Calculations with PBEsol in the unnamed plane-wave code were made one candidate at a time to find which of 14 crystals that contain nitrogen had an effective hole mass of 2.402 mₑ, with a tolerance of 0.080 mₑ.

For each candidate, the band gap was available from previous calculations, as the table shows.

```
candidate,structure,band gap (eV)
MgSn3C4N8,R-3m,0.686
Hf2GeN4,I-42d,1.533
Zn2GaNO2,Cmc2_1,1.086
Sc4GaN5,Immm,0.333
InBiC3N6,R3c,2.600
B3PC6N2,P1,1.599
YGa3N4,Cm,1.312
ScAl6InN8,Cm,2.533
YAl4N5,I4/mmm,0.569
MgGaInSnN4,Pm,0.518
ZrSn2N4,R3m,0.991
NaScZn4N4,P2/m,0.865
BeCuN,P2_1/c,0.439
SiGe5N8,R-3m,2.127
```

Among crystals that contain nitrogen, a larger band gap had mostly gone with a larger effective hole mass in earlier results. The choice of candidates followed this trend.

Starting with Sc4GaN5, the calculation gave 0.405 mₑ. As the value was below the target, ScAl6InN8 was calculated next, having a larger band gap, 2.533 eV. It gave 2.237 mₑ. Too low a value led to InBiC3N6, whose band gap of 2.600 eV was larger. The calculation gave 2.355 mₑ. The search ended with InBiC3N6, whose value of 2.355 mₑ was close enough to 2.402 mₑ.